Locating the biaxial strain in the (111) plane at which BaS (rock salt) attains a given mean nearest-neighbour distance

To establish the biaxial strain in the (111) plane that gives BaS (rock salt) a mean nearest-neighbour distance of 3.258 Å (tolerance 0.002 Å), a series of PBE calculations was performed with CP2K. Runs are available at -1.5, -0.75, 0, +0.75 and +1.5 % and at no other settings.

We began at +0.75 %, which yielded 3.252 Å.

The value obtained so far was too low. Since stretching a crystal usually moves its atoms apart, the next run used +1.5 %, which gave 3.262 Å. Although the target of 3.258 Å is bracketed by the results for +0.75 % and +1.5 %, two neighbouring settings, neither lies within the tolerance, so the search stops without a match. The closest result is 3.262 Å, obtained with +1.5 %. Interpolating linearly, the target would be reached at roughly +1.20 %.